The aim is to find, among 10 crystals that contain silicon, one with an effective electron mass of 0.27 mₑ, within 0.01 mₑ. Candidates are calculated one after another with PBE+D3(BJ) in CP2K. The structures were relaxed with a different method, PBEsol, before these calculations. The table below gives the minimum direct gap of every candidate, taken from earlier calculations.

```
candidate	minimum direct gap (eV)
ZnHgSiSe2S2 (P-4)	1.453
Zn4SiSnO8 (I-4)	1.932
Si3Ge3N8 (R3)	3.029
Si5GeN8 (Cc)	4.322
ZnSiCS (R3m)	2.020
Si3Ge3N8 (Cc)	3.563
Zn2SiGeN4 (Pc)	2.757
Si2GeN4 (Cc)	3.565
SnSiO4 (P2)	2.203
Cs2SiSe3 (C2/m)	2.201
```

Among crystals that contain silicon, a larger minimum direct gap mostly goes with a larger effective electron mass, according to earlier results. The search uses this as a guide.

First comes ZnHgSiSe2S2, with an effective electron mass of 0.18 mₑ.

That is too low, so the next candidate has a larger minimum direct gap: ZnSiCS, with 2.020 eV. It gives 0.32 mₑ.

A linear estimate through the last two points gives a minimum direct gap of about 1.818 eV. The nearest candidate still untried is Zn4SiSnO8, at 1.932 eV, and it gives 0.27 mₑ.

This is the crystal the search was aiming for.